Finding the biaxial strain in the (0001) plane at which AlGa7P8 (P3m1) reaches the wanted volume per atom

We look for the biaxial strain in the (0001) plane at which AlGa7P8 (P3m1) has a volume per atom of 19.5 Å³, within 0.1 Å³. All runs use PBEsol in VASP 6.6.1. Only the settings -3, -2, -1 and 0 % are available for runs.

Run 1 at 0 % gives 20.1 Å³.

So far the result is too high, and stretching a crystal usually gives it more volume. The search therefore moves to -1 %, giving 19.8 Å³.

The last two runs, joined by a straight line, point to about -2.0 %. The nearest setting available is -2 %, which gives 19.5 Å³.

The result meets the target of 19.5 Å³ within tolerance, and the search is complete.